Target volume per atom for CaPb3 (Cu3Au type): search over share of Pb replaced by Sn

Calculations with PBEsol in VASP 6.6.1 are used to determine the share of Pb replaced by Sn at which the volume per atom of CaPb3 (Cu3Au type) equals 26.779 Å³, within 0.100 Å³. Runs can be performed at 0, 33.3, 66.7 and 100 %, and at no other setting.

A first calculation at 33.3 % gives 27.846 Å³.
Being too high, and with the direction not yet known from one run, the result calls for a second run at 0 %. This gives 28.799 Å³.
Linear estimation from the last two runs places the target near 71 %. The closest available setting, 66.7 %, gives 26.835 Å³.
This is within the tolerance, and the search was stopped after three runs.

The runs described above are given in the table below in chronological order.

```
share replaced (%)  volume per atom (Å³)
33.3                              27.846
0                                 28.799
66.7                              26.835
```